On the effective hole mass of crystals that contain zinc and the search for a target value

The aim is to find, among 12 crystals that contain zinc, a crystal whose effective hole mass equals 0.46 mₑ to within 0.06 mₑ. Candidates are evaluated successively by PBE calculations with GPAW.

The following table gives the band gap of the candidates, taken from previous calculations.

```
candidate,band gap (eV)
KScZn2F8 (Cm),4.2
ZnSnTe2 (P6_3mc),0.4
MgZnSiO4 (Imma),3.0
Zn2CdSe2S (Cm),1.0
ZnCdP2O7 (C2),3.2
ScZn2CuSe4 (I-42m),1.3
ZnSnTeSe (P3m1),0.4
Mg3Zn2Cd3Se3S5 (Cm),1.5
MgZnSe2 (P-4m2),1.7
Zn3BeS4 (P3m1),2.5
Zn8Te5Se2S (Pm),0.6
ZnSiO3 (Ibam),3.4
```

Within crystals that contain zinc, a larger band gap has mostly been found together with a larger effective hole mass in previous results, and this observation informs which candidate is examined next. Calculation of the effective hole mass of KScZn2F8, the first candidate, gives 5.94 mₑ. The result being too high, the search proceeds to ZnSnTe2, whose band gap of 0.4 eV is smaller. It returns 0.38 mₑ. The result being too low, the search proceeds to Zn8Te5Se2S, whose band gap of 0.6 eV is larger. It returns 0.19 mₑ. The result for Zn8Te5Se2S moved away from the target, contrary to the rule of thumb, indicating that the band gap is not the only factor. The search continues. With the result too low, Zn2CdSe2S is selected for its larger band gap (1.0 eV). Its calculated value is 0.25 mₑ. A linear estimate places the target at a band gap of about 2.4 eV. Among the candidates still available, Zn3BeS4 (2.5 eV) lies nearest and returns 0.50 mₑ. Its result meets the target of 0.46 mₑ, so this is the crystal that was looked for.